The task is to find the pressure at which KSi2BO6 (P2_12_12_1) has a lattice parameter b of 9.7102 Å, within 0.0100 Å, using PET-OMAD-S+D3(BJ) in UPET. The choice is limited to 0, 1.5, 3 and 4.5 GPa, since runs are possible only there.

The first result, at 0 GPa, is 9.8651 Å. 1.5 GPa comes next and gives 9.7826 Å. It was chosen because the value so far is too high and pressure usually shortens the lattice parameters. A straight line through the last two runs reaches the target at about 2.8 GPa. The nearest available setting, 3 GPa, gives 9.7117 Å. That lies close enough to the target of 9.7102 Å, and the search stops here.

The complete set of runs, in chronological order, is given in the table.

| pressure (GPa) | b (Å) |
|---|---|
| 0 | 9.8651 |
| 1.5 | 9.7826 |
| 3 | 9.7117 |